## Finding the biaxial strain in the (001) plane that gives TaW6 (C2/m) a wanted mean nearest-neighbour distance

At which biaxial strain in the (001) plane does the mean nearest-neighbour distance of TaW6 (C2/m) reach 2.7454 Å, within 0.0010 Å? We answer this with CHGNet 0.3.0 calculations in the chgnet package. The choice is limited to -3.6, -2.4, -1.2 and 0 %, the only settings at which runs can be made.

Start with −2.4 %: the result is 2.7325 Å.
Because stretching a crystal usually moves its atoms apart, a value that is too low points to 0 %. That run gives 2.7479 Å.
The runs at −2.4 % and 0 % lie on either side of the target, so we go to −1.2 % between them and get 2.7448 Å.
This meets the target within the tolerance, and the search ends.
Between the runs, exactly 2.7454 Å would lie at about −0.97 %, by interpolation.

The runs described above appear below in the same order as they were made.

```
strain (%)  mean nearest-neighbour distance (Å)
−2.4                                     2.7325
0                                        2.7479
−1.2                                     2.7448
```